### Reaching a target volume per atom for ZnS (zinc blende) by varying the uniaxial strain along z

We look for the uniaxial strain along z that brings the volume per atom of ZnS (zinc blende) to 18.97 Å³, with a tolerance of 0.03 Å³. The calculations use r2SCAN as implemented in the unnamed plane-wave code. The calculations are limited to a fixed set of settings, namely -3, -2.5, -2, -1.5, -1, -0.5 and 0 %.

At −0.5 %, the starting point, the result is 19.47 Å³.

So far the value is too high. Since stretching a crystal usually gives it more volume, the next run moves to the side that this points to, with −1.5 %, and gives 19.27 Å³.

A straight line through the last two runs reaches the target at about −3.00 %. The nearest available setting is −3 %, which gives 18.98 Å³.

This meets the tolerance, and the search ends here, having taken three runs in total.